Calculations with PW91 in SIESTA 5.4.2 are used to locate the biaxial strain in the (0001) plane at which the mean nearest-neighbour distance of NaNbO3 (R3m) reaches 2.0399 Å to within 0.0007 Å. Runs are limited to -1.5, -0.75, 0, +0.75 and +1.5 %, and no intermediate settings are available.

We begin at 0 %, which gives 2.0377 Å. Physically, stretching a crystal usually moves its atoms apart. As the value so far is too low, the next run was made with +1.5 %, which yields 2.0452 Å.

A straight line through the last two runs reaches the target at about +0.44 %. The nearest available setting is +0.75 %, which gives 2.0414 Å. Between the neighbouring settings 0 % and +0.75 % the result passes the target of 2.0399 Å, but neither of them falls within the tolerance. Of the two, +0.75 % comes closest, with 2.0414 Å. Interpolating linearly, the target would be reached at about +0.45 %.